# Search among crystals of the NiAs type for a specified density

This section describes a search among 13 crystals of the NiAs type for a density of 5.74 g/cm³ (tolerance 0.40 g/cm³). Candidates were calculated sequentially with LDA in the unnamed code. The table below lists the candidates together with their mean atomic mass, which is known in advance.

| candidate | mean atomic mass (u) |
|---|---|
| SrO | 51.8 |
| MgTe | 76.0 |
| TaN | 97.5 |
| PtTe | 161.3 |
| CuAs | 69.2 |
| HfN | 96.2 |
| KI | 83.0 |
| LaSc | 91.9 |
| AuSn | 157.8 |
| PtBi | 202.0 |
| PtSb | 158.4 |
| CuO | 39.8 |
| RhBi | 155.9 |

Among crystals of the NiAs type, a higher mean atomic mass has in earlier results mostly gone with a higher density. The selection of candidates was guided accordingly.

The first calculation, for CuAs, yields a density of 7.65 g/cm³.

This is too high, so a crystal with a lower mean atomic mass was chosen next: SrO, with a mean atomic mass of 51.8 u. It gives 5.40 g/cm³.

Its value matches the target of 5.74 g/cm³ within the tolerance, so this is the crystal being looked for.